We search 10 crystals that contain zirconium for one with a transverse speed of sound of 3.2 km/s, within 0.1 km/s, computing candidates one by one with PET-OMat-S in UPET.

Known values of mean atomic mass for all candidates:

```
candidate    structure  mean atomic mass (u)
ZrV4N5            R-3m                    37
ZrHfTiN3          P3m1                    60
ZrTi5N6           C2/m                    35
Zr5SnN6           C2/m                    55
Zr2CrCN2         P-3m1                    46
Zr2CrMo5N8        P2/m                    52
Zr2VCN2          P-3m1                    46
Zr3Hf2N5        I4/mmm                    70
ZrCrN2             P-6                    43
Zr3Co3SiGe2      P-62m                    69
```

Guiding the search is a trend seen earlier in crystals that contain zirconium, whose members with a higher mean atomic mass mostly show a lower transverse speed of sound.

Starting from Zr2CrMo5N8, the calculated transverse speed of sound is 4.6 km/s.

With the result too high, we turn to Zr3Co3SiGe2, which has a higher mean atomic mass (69 u). Result: 3.2 km/s.

The search is therefore over: this crystal meets 3.2 km/s.